Find the share of P replaced by N for which the mean nearest-neighbour distance of BP (zinc blende) equals 1.56 Å, within 0.02 Å. The calculations use PET-OMat-S and run in UPET 0.3.1. Calculations are available only at 0, 25, 50, 75 and 100 %.

We start at 50 %. The result is 1.74 Å. The value is above the target. We do not yet know the direction. A second run at 25 % gives 1.80 Å. We moved away from the target. We turn around and try 100 %. The result is 1.57 Å. This value is close enough to the target of 1.56 Å. The search stops here.